Target: a transverse speed of sound of 3.90 km/s, within 0.10 km/s, among 11 crystals that contain tantalum. Each candidate is calculated separately with r2SCAN in VASP 6.6.1.

The candidates, with their mean atomic mass, which is known already:

\begin{tabular}{lrr}
\hline
candidate & structure & mean atomic mass (u) \\
\hline
TaNbIn2O8 & P2 & 52.6 \\
TaW & Cmmm & 182.4 \\
Rb2TaNbO6 & Fm-3m & 54.1 \\
TaV2 & cubic Laves & 94.3 \\
ZrTaCN & P4/mmm & 74.5 \\
TaTe4 & P4/mcc & 138.3 \\
Ta2NbP3 & P-3m1 & 91.3 \\
Ta3AgPtW3 & Pmmm & 174.7 \\
K2TaNbO6 & Fm-3m & 44.8 \\
Hf3TaC4 & Pm-3m & 95.6 \\
TaAlFe2 & Heusler & 79.9 \\
\hline
\end{tabular}

Earlier results for crystals that contain tantalum show that those with a higher mean atomic mass mostly have a lower transverse speed of sound. That guides which candidate to try. ZrTaCN goes first and comes out at 4.21 km/s. Too high. Going to a higher mean atomic mass, I picked Ta2NbP3 (91.3 u), which gives 3.12 km/s. A linear estimate from the two most recent results suggests a mean atomic mass of approximately 79.3 u. The nearest remaining candidate is TaAlFe2, with 79.9 u, which yields 3.92 km/s. So this crystal is the one, and no further candidates need checking.